The task is to bring the density of Si3Ge (P3m1) to 3.165 g/cm³, within 0.010 g/cm³, by changing the biaxial strain in the (0001) plane. Each run is a PBEsol calculation in GPAW. The available settings are -2.4, -1.2, 0, +1.2 and +2.4 %. Runs at any other setting are not possible.

We begin with +1.2 % and obtain 3.078 g/cm³. From physics we know that stretching a crystal usually lowers its density. The current value is too low, so we move to -1.2 %. The result is 3.202 g/cm³. A linear estimate puts the target at about -0.5 %. We choose the nearest setting, 0 %. The run gives 3.139 g/cm³. There is no setting between -1.2 % and 0 %. The target, 3.165 g/cm³, falls between their results, but neither is close enough. The best we can do is 0 %, which gives 3.139 g/cm³. If the value changed linearly between the two, it would reach the target at about -0.5 %.